# Choosing the biaxial strain in the (11-20) plane for TaCo6W (P-6m2) to reach a set density

Which biaxial strain in the (11-20) plane gives TaCo6W (P-6m2) a density of 13.64 g/cm³, within 0.03 g/cm³? To find out, we ran PBEsol calculations in Quantum ESPRESSO 7.5 at several settings. The calculations are restricted to the following settings: -3.6, -2.4, -1.2 and 0 %.

Starting at -3.6 %, we obtain 13.72 g/cm³. Because stretching a crystal usually lowers its density, a result that is too high tells us which side of the range to try next. We therefore choose -2.4 % and obtain 13.58 g/cm³. No setting among those available is within the tolerance. The results for the neighbouring settings -3.6 % and -2.4 % enclose the target of 13.64 g/cm³, and the nearer one is -2.4 % with 13.58 g/cm³. If the result varies linearly between them, the target corresponds to about -2.9 %.